### Searching among crystals that contain silver for a wanted minimum direct gap

Our goal is a minimum direct gap of 1.0 eV, within 0.1 eV, and the candidates are 12 crystals that contain silver. Each is calculated separately with LDA using VASP 6.6.1. It should be kept in mind that the geometries come from a prior relaxation with PBE.

Below, the candidates are listed together with their mean atomic mass, which is already known.

```
candidate         mean atomic mass (u)
AgHF2 (R-3m)                     36.72
AgCl (rock salt)                 71.66
TaNbAg2O6 (R3)                   58.56
KIn2AgTe4 (I-4)                 110.88
Cu3AgBr4 (P-43m)                 77.27
KIn2AgSe4 (I-4)                  86.56
SrAg4PbO4 (C2)                   79.03
NaAgBrCl (R3m)                   61.55
RbAgGeF6 (P3m1)                  42.22
KIn2AgS4 (I-4)                   63.11
LiTa2AgO6 (R3)                   57.27
K5AgS3 (P-62m)                   44.39
```

Earlier results for crystals that contain silver show that those with a higher mean atomic mass mostly have a smaller minimum direct gap. This trend guides the choice of which candidate to try next.

We start with AgHF2, for which the calculation gives 1.4 eV. Because the last value is too high, the next candidate should have a higher mean atomic mass. K5AgS3, at 44.39 u, is chosen and yields 1.0 eV. The target is met by K5AgS3, at 1.0 eV. This took two runs.